We require a crystal, from 8 crystals that contain nitrogen, whose formation energy is -1.4206 eV/atom (tolerance 0.0300 eV/atom). Each candidate is calculated in turn with the unnamed code at the r2SCAN+D3(BJ)-ATM+SOC level.

The mean nearest-neighbour distance of each candidate is known from earlier calculations and is listed below.

```
candidate	structure	mean nearest-neighbour distance (Å)
Ti4CN2	I-4m2	2.0684
Hf4CN2	I-4m2	2.2345
Zr4CN2	I-4m2	2.2612
TaNb2N3	R32	2.2192
Nb4CN2	I-4m2	2.1682
InB5N6	P3m1	1.6156
Ta2NbN3	R32	2.2165
ScB5N6	P3m1	1.5462
```

The selection draws on earlier results for crystals that contain nitrogen, in which a larger mean nearest-neighbour distance has mostly been accompanied by a lower formation energy.

The first calculation, for Ta2NbN3, yields -1.3791 eV/atom. The value exceeds the target. We therefore moved to Zr4CN2, whose mean nearest-neighbour distance is larger at 2.2612 Å, and obtained -1.4627 eV/atom. The last two results, joined by a straight line, point to a mean nearest-neighbour distance of about 2.2387 Å. Hf4CN2, with 2.2345 Å, is the closest remaining candidate and gives -1.4374 eV/atom. This crystal meets the requirement, and no further candidates need checking.